At which thickness of a film with (11-20) faces does Mg2ZnHgTe4 (R3m) have an electron affinity of 2.99 eV, within 0.03 eV? To find out, we run RPBE calculations in SIESTA 5.4.2 at several settings. The crystal structures had been relaxed beforehand with a different method, PBE. Calculations are available only at 4.6, 6.9, 9.1 and 11.4 Å, so the answer has to be chosen from among these settings.

The search opens with a run at 11.4 Å, which gives 3.57 eV.

We started at one end of the available settings, and the value there is too high. Only the settings on the opposite side can help, so the next run uses 6.9 Å and yields 3.35 eV.

The last step went the right way but not far enough, so the next run is at 4.6 Å, further on. It gives 3.01 eV.

With this result inside the tolerance, the search is finished.